# Selecting from crystals of space group Pm by band gap

Calculations with optB88-vdW in VASP 6.6.1 are used to find which of 10 crystals of space group Pm has a band gap of 1.709 eV to within 0.090 eV, treating one candidate at a time. The underlying structures are those obtained from an earlier relaxation with PBEsol.

The mean atomic mass is already known for each candidate and is listed in the following table.

| candidate | mean atomic mass (u) |
|---|---|
| Y2Al3Ga3N8 | 36 |
| TiNiSiGe | 52 |
| TaNbBi2O8 | 68 |
| SiGePb4C2 | 119 |
| YScAl2In2N6 | 42 |
| Al3In5Sb6As2 | 96 |
| FePt3B4 | 86 |
| TiNb2Al5Co4 | 50 |
| Ge2SnN4 | 46 |
| TaNbP2O8 | 39 |

For crystals of space group Pm, the band gap is mostly smaller where the mean atomic mass is higher, according to earlier results. This relation informs the selection.

For Y2Al3Ga3N8, the first candidate, the result is 2.366 eV.

This is above the target, so a crystal with a higher mean atomic mass is taken next. The choice is TiNiSiGe, whose mean atomic mass is 52 u, and it gives 0.000 eV.

A linear estimate through the last two points indicates a mean atomic mass of about 40 u for the target. The remaining candidate nearest to this is TaNbP2O8, at 39 u, which gives 1.744 eV.

With this result inside the tolerance, the search identifies this crystal as the one sought.